**Which of the films that contain germanium has the ionisation energy we are after?**

Which of 12 films that contain germanium has an ionisation energy of 7.8 eV, within 0.1 eV? To find out, we calculate the ionisation energy with PBE+D3(BJ) in GPAW, one candidate at a time. The crystal structures were relaxed beforehand with PBEsol, a different method from the one used for these values.

We can start from earlier results, which give the following values of band gap for the candidates.

| candidate | crystal structure | film | band gap (eV) |
|---|---|---|---|
| MgGeAs2(010) | Pna2_1 | 4.2 Å | 1.3 |
| Zn2GeO4(110) | I-42d | 12.6 Å | 2.1 |
| Si2GeN4(010) | P2_1/m | 4.4 Å | 0.7 |
| SiGe2Sn(11-20) | R3m | 6.2 Å, H-capped | 1.4 |
| Ge2N2O(010) | Cmc2_1 | 11.6 Å | 1.9 |
| Cu2GeSe3(100) | Imm2 | 4.0 Å | 0.5 |
| SiGe2Pb(11-20) | R3m | 4.2 Å | 0.4 |
| GeO2(100) | rutile | 11.1 Å | 1.9 |
| SnGeSiC(11-20) | P3m1 | 3.7 Å | 0.8 |
| SiGeO4(010) | Cmmm | 12.3 Å | 2.4 |
| InAgGe2O6(11-20) | R-3 | 10.4 Å | 1.3 |
| GeSnO4(010) | Cmmm | 13.1 Å | 0.9 |

Earlier results for films that contain germanium offer a useful guide: those with a larger band gap mostly have a higher ionisation energy as well.

The search begins with SnGeSiC(11-20), giving 4.7 eV.

Since the value falls short, we look for a larger band gap and choose Zn2GeO4(110), with 2.1 eV. Its result is 7.5 eV.

The linear estimate from the last two results is a band gap of about 2.2 eV. That makes SiGeO4(010), with 2.4 eV, the nearest remaining match, and it gives 7.8 eV.

So this is the crystal we set out to find, and it took three runs to get there.